Minimum direct gap of Hf3SnO8 (P-4m2) as a function of pressure

The aim here is to find the pressure at which Hf3SnO8 (P-4m2) has a minimum direct gap of 2.63 eV, within 0.01 eV. The minimum direct gap was calculated with PBEsol in VASP 6.6.1. The setting can take only the values 0, 2, 4 and 6 GPa, and no other values were available for the calculations.

Starting at 2 GPa, we obtain 2.69 eV. This lies above the target. To learn in which direction the value changes, a second run was made at 6 GPa, giving 2.79 eV. The linear estimate based on the last two runs is about −0.4 GPa. At 0 GPa, the nearest setting available, the result is 2.63 eV. That result lies within the tolerance, so the search stops after three runs.